We look among 12 films with (0001) faces that contain oxygen for one whose surface energy is 0.99 J/m², to within 0.05 J/m². Each candidate is calculated separately with SevenNet-0 in SevenNet 0.13.0.

Here is the mean nearest-neighbour distance of each candidate, known from earlier calculations:

| candidate | crystal structure | film | mean nearest-neighbour distance (Å) |
|---|---|---|---|
| LaOF(0001) | R-3m | 13.4 Å | 2.47 |
| Gd2O3(0001) | P-3m1 | 11.7 Å | 2.33 |
| La2O3(0001) | P-3m1 | 18.6 Å | 2.44 |
| GeO2(0001) | P3_221 | 5.8 Å | 1.71 |
| Ti2O3(0001) | R-3c | 4.6 Å | 1.90 |
| LiTaO3(0001) | R-3 | 9.7 Å | 1.96 |
| K2O(0001) | P-3 | 13.6 Å | 2.65 |
| Ti3Zn2O8(0001) | R-3m | 4.7 Å | 1.93 |
| AlGaO3(0001) | R-3 | 4.4 Å | 1.82 |
| Eu2O3(0001) | P-3m1 | 6.0 Å | 2.36 |
| Sc2O3(0001) | P-3m1 | 16.7 Å | 2.12 |
| Al2O3(0001) | R-3c | 10.8 Å | 1.82 |

Earlier results for films with (0001) faces that contain oxygen show that those with a larger mean nearest-neighbour distance mostly have a lower surface energy. That guides the choice here.

1. Sc2O3(0001) first. Its surface energy is 0.39 J/m².
2. Too low, so we go to a smaller mean nearest-neighbour distance: GeO2(0001) (1.71 Å), which gives 1.55 J/m².
3. A straight line through the last two results puts the target at a mean nearest-neighbour distance of about 1.91 Å. Of the candidates left, Ti2O3(0001) comes nearest, at 1.90 Å, and gives 0.98 J/m².

This crystal meets the condition, and the search ends here.